We look for the pressure that brings the isotopically pure lattice thermal conductivity at 300 K of FeAs2 (Pnnm) to 33.3 W/(m K), allowing a tolerance of 2.0 W/(m K). The calculations use PET-OMAD-S in UPET. Calculations are available only at 0, 5, 10 and 20 GPa, so the answer has to be one of these settings.

We begin at 5 GPa and obtain 40.5 W/(m K). The result lies above the target, and the direction is not yet known, so we add a run at 10 GPa. It gives 48.9 W/(m K).

Drawing a straight line through the last two results, we expect the target near 0.7 GPa. We therefore run at 0 GPa, the closest available setting, and obtain 33.0 W/(m K). This is within the tolerance, so the search ends here.